Using LDA in VASP 6.6.1, we calculate the Fermi velocity of one candidate at a time, looking among 13 crystals that contain yttrium for one that gives 5.1 ×10⁵ m/s within 0.3 ×10⁵ m/s.

The table below lists the mean nearest-neighbour distance of each candidate, taken from earlier calculations.

```
candidate,mean nearest-neighbour distance (Å)
YH2 (fluorite),2.21
DyY (R-3m),3.43
YSe (rock salt),2.82
YCoTeSe (P3m1),2.57
YCd (CsCl type),3.16
YIn3 (Cu3Au type),3.19
YSc (WC type),3.27
YB2 (P6/mmm),2.14
DyY (CsCl type),3.36
YHfN2 (R-3m),2.27
YAl3 (Cu3Au type),2.96
YGe2 (P6/mmm),2.70
YTl (CsCl type),3.20
```

Earlier results tell us something helpful about crystals that contain yttrium: those with a larger mean nearest-neighbour distance mostly have a lower Fermi velocity. We let this guide the search. The first candidate is YHfN2, and its Fermi velocity comes out as 9.1 ×10⁵ m/s. We are above the target, so we go to YAl3, whose mean nearest-neighbour distance of 2.96 Å is larger. This gives 8.1 ×10⁵ m/s. Too high. The next candidate should have a larger mean nearest-neighbour distance, so we take DyY (CsCl type), at 3.36 Å, and get 0.8 ×10⁵ m/s. If the mean nearest-neighbour distance and the result were linked by a straight line, the target would sit at about 3.12 Å. We choose YCd, whose mean nearest-neighbour distance of 3.16 Å is closest, and get 2.8 ×10⁵ m/s. The search is now finished, and it has not found the crystal we were after. From the rule behind the search and the values computed so far, the mean nearest-neighbour distance should fall between 2.96 Å and 3.16 Å. Checking the remaining candidates shows that none of them is in this range. The nearest result came from YCd, at 2.8 ×10⁵ m/s.